The target for Mo2Te2SeS (P3m1) is a minimum direct gap of 0.477 eV, within 0.020 eV. The setting to find is the biaxial strain in the (0001) plane, and PBE+D3(BJ) calculations in VASP are used for it. The choice is limited to -1.5, -0.75, 0, +0.75 and +1.5 %. Settings in between can't be run.

The first run, at +0.75 %, gives 0.341 eV. The value is below the target. To see which way the setting acts, we try +1.5 % and get 0.265 eV.

Drawing a straight line through the last two results gives roughly -0.59 %. The nearest setting we can use is -0.75 %, and it gives 0.511 eV. Now the target is bracketed by -0.75 % and +0.75 %. A run at 0 % gives 0.423 eV. Between -0.75 % and 0 % there are no other settings, and the target of 0.477 eV lies between their results. Neither result is within the tolerance, so no setting fits. The best we have is -0.75 %, giving 0.511 eV. A linear estimate places the target near -0.46 %.